### On the strain along [100] under uniaxial stress required for a given density of WMoN2 (Imm2)

At which strain along [100] under uniaxial stress does the density of WMoN2 (Imm2) come to 12.55 g/cm³, within 0.01 g/cm³? Calculations with PBE, carried out in VASP, are used to answer this. The settings for which runs can be made are limited to -2, -1, 0, +1 and +2 %. Values between or beyond these cannot be calculated.

A first run is made at +1 %. It gives 12.35 g/cm³.

It is known that stretching a crystal usually lowers its density. As the value so far is too low, the next setting lies on the side this indicates, and the run at 0 % gives 12.42 g/cm³.

A straight line through the last two runs reaches the target at about -1.9 %. The nearest available setting is -2 %, which gives 12.55 g/cm³.

This result is acceptable within the tolerance, which ends the search.